Finding the biaxial strain in the (001) plane that gives HfSiSe (P4/nmm) a chosen mean nearest-neighbour distance

For HfSiSe (P4/nmm), we search for the biaxial strain in the (001) plane that brings the mean nearest-neighbour distance to 2.629 Å, accepting any result within 0.004 Å. All runs use PBEsol in GPAW 26.7.0. Runs are available at -2, -1, 0, +1 and +2 % and at no other settings.

Starting at 0 %, we get a result of 2.667 Å. The value obtained so far is too high. Since stretching a crystal usually moves its atoms apart, the next run uses −1 %, which gives 2.649 Å. Drawing a straight line through the last two points puts the target near −2.1 %. We run the closest available setting, −2 %, and obtain 2.630 Å. With this result inside the tolerance, we stop after three runs.